### Adjustment of the share of P replaced by N for a chosen lattice parameter a of GaP (R-3m)

The question here is at which share of P replaced by N the lattice parameter a of GaP (R-3m) reaches 5.657 Å, within 0.080 Å. I answered it with PET-OMAD-S calculations in UPET. I could run the calculations only at the following settings: 0, 25, 50, 75 and 100 %.

At 100 %, the first calculation yielded 5.458 Å.

At the extreme setting used first, the result came out too low. This left settings on one side only, and the following run, at 50 %, gave 6.008 Å.

From a straight line through the previous two runs, I estimated about 82 %. The nearest setting available was 75 %, where the value came out as 5.835 Å.

The search ended without a match. The target of 5.657 Å falls between the results for the neighbouring settings 75 % and 100 %, but both lie outside the tolerance. I report 75 % as the closest, at 5.835 Å, and linear interpolation places the target near 87 %.